**Data for films with (100) faces that contain palladium: locating a given maximum atomic spin moment**

A maximum atomic spin moment of 1.907 μB, to within 0.080 μB, is sought among 12 films with (100) faces that contain palladium. Each candidate in turn is calculated with PBEsol in VASP. For each candidate, the density of states near the Fermi level is already known from previous calculations and is tabulated below.

```
candidate,crystal structure,film,DOS within 0.2 eV of the Fermi level (states/eV per atom)
Ni5Pd(100),C2/m,3.8 Å,1.780
CoPd(100),Pmmn,6.6 Å,1.124
FeNi2Pd(100),I4/mmm,7.3 Å,1.099
FeCo2Pd2(100),C2/m,10.9 Å,1.035
Co3Pd(100),Imm2,5.1 Å,1.266
Co3PdRu3Si3Ge2(100),–,"14 Å, Pd at the surface",0.789
Co4Pd3(100),C2/m,5.2 Å,1.264
Ni3PdPt(100),–,"7 Å, Pt at the surface",1.757
Co3CuPd2(100),–,"8 Å, Cu at the surface",1.092
Ni3AuPd2(100),–,"13 Å, Au at the surface",1.450
NiPd(100),–,"13 Å, Pd at the surface",1.620
Ni3Pd2Pt(100),–,"13 Å, Pt at the surface",1.704
```

In earlier results for films with (100) faces that contain palladium, a smaller maximum atomic spin moment was mostly found where the density of states near the Fermi level was higher. This relation, limited to films with (100) faces that contain palladium, is used to select candidates. Beginning with Ni3Pd2Pt(100), the result is 0.875 μB. Since the result falls short of the target, Co4Pd3(100) is chosen next for its lower density of states near the Fermi level of 1.264 states/eV per atom. Its value is 1.909 μB. This crystal matches the target within the tolerance and is the one sought.